### Biaxial strain in the (0001) plane as a means of setting the maximum atomic spin moment of LiGa4Fe6 (R-3m)

Using GPAW at the PBEsol level, we search for the biaxial strain in the (0001) plane at which the maximum atomic spin moment of LiGa4Fe6 (R-3m) equals 1.953 μB within 0.006 μB. Runs could be performed exclusively at -4.5, -3, -1.5 and 0 %, and no intermediate settings were considered.

At -1.5 %, the first result is 1.938 μB. The first value is below the target, and a single point cannot show the trend. A run at -4.5 % therefore follows, giving 1.871 μB.

The direction proved wrong. A run at 0 %, on the opposite side, gives 1.970 μB. With the target of 1.953 μB falling between the results for -1.5 % and 0 %, and no further setting available between them, the search ends without a result inside the tolerance. The nearest value, 1.938 μB, is obtained for -1.5 %. By linear interpolation, the target would correspond to approximately -0.8 %.